Task: find the pressure at which the lattice parameter b of KScHf2O6 (Amm2) reaches 5.56 Å, within 0.01 Å. Calculations with r2SCAN in VASP 6.6.1 answer this. At 0, 5, 10 and 15 GPa a run is possible, and at no other setting.

Run one: 5 GPa, giving 5.61 Å. The value so far is too high. Since pressure usually shortens the lattice parameters, the next setting is 15 GPa. It gives 5.53 Å. A straight line through the last two runs reaches the target near 11.3 GPa. The nearest available setting is 10 GPa, which gives 5.56 Å. That is within the tolerance of the target, so the search ends.

Below, each run from the text above appears in sequence.

| pressure (GPa) | b (Å) |
|---|---|
| 5 | 5.61 |
| 15 | 5.53 |
| 10 | 5.56 |